Search over biaxial strain in the (001) plane for a target density in La3InN (Pm-3m)

This section describes a search for the biaxial strain in the (001) plane that brings the density of La3InN (Pm-3m) to 6.705 g/cm³, within a tolerance of 0.020 g/cm³. All runs used PET-MAD-S 1.6 in UPET 0.3.1. The setting can take only the values -1.2, 0, +1.2 and +2.4 %, and no other values were available for the calculations.

The first run, at 0 %, gives 6.799 g/cm³.

At this point the value is too high. It is known that stretching a crystal usually lowers its density. Following this, we chose +1.2 %, which gives 6.693 g/cm³. This is within the tolerance of the target, and the search ends here.